A crystal with a volume per atom of 11.096 Å³, within 1.000 Å³, was sought among 12 crystals of space group P4/mmm. The volume per atom was calculated for one candidate after another with WC in SIESTA 5.4.2. The candidates are listed below together with their mean atomic mass, known from before.

| candidate | mean atomic mass (u) |
|---|---|
| Ba2TiVO6 | 47 |
| Mg3BN3 | 18 |
| Cs2LiInI6 | 115 |
| SrMgF4 | 31 |
| CsRbH2 | 55 |
| SrCaPCl | 49 |
| BaZr2PbO6 | 62 |
| Cs2LiAlI6 | 106 |
| Cs2LiGaI6 | 110 |
| NiRuGe2 | 76 |
| InCuAgAu | 121 |
| NiCu | 61 |

Earlier results for crystals of space group P4/mmm show that those with a higher mean atomic mass mostly have a larger volume per atom, and this was used to guide the choice of candidates.

First, Cs2LiInI6 was calculated, with a result of 40.020 Å³.

The result exceeded the target, and SrMgF4, whose mean atomic mass was 31 u, was chosen for its lower mean atomic mass. It gave 13.149 Å³.

A linear estimate from the last two results places the target at a mean atomic mass of about 25 u. The nearest remaining candidate is Mg3BN3, at 18 u, which gave 10.902 Å³.

The target is met by Mg3BN3, which gave 10.902 Å³. The search took three runs.